# Screening crystals that contain antimony by effective hole mass

Among 11 crystals that contain antimony, we look for one with an effective hole mass of 0.64 mₑ, to within 0.02 mₑ. Each candidate is calculated in turn, with TASK in GPAW 26.7.0. For the structures, we relied on a prior relaxation with r2SCAN. Here is the band gap for each candidate, taken from earlier calculations.

```
candidate	band gap (eV)
LiMgSb (P6_3mc)	2.3
K2CuSb (Cmcm)	1.9
Cs2Mg2SbP (P4mm)	2.5
Al2SbAs (Pmn2_1)	1.7
Na3Sb (P6_3/mmc)	2.2
BSb (zinc blende)	1.1
CsMgSb (P4/nmm)	2.3
AlSbAs2 (P3m1)	0.3
Al2GaInSb4 (P-4m2)	1.2
GaBSb2 (P-4m2)	0.3
B3Sb2As (P3m1)	1.0
```

The choice is guided by earlier results for crystals that contain antimony, in which those with a larger band gap mostly have a larger effective hole mass.

Starting with B3Sb2As, we get 0.18 mₑ.

Since the result is below the target, we pick Al2SbAs, with a larger band gap of 1.7 eV. Result: 0.34 mₑ.

That is too low, so next we take a crystal with a larger band gap: Na3Sb, whose band gap is 2.2 eV. It gives 0.64 mₑ.

Close enough to 0.64 mₑ. This crystal is the one we were after.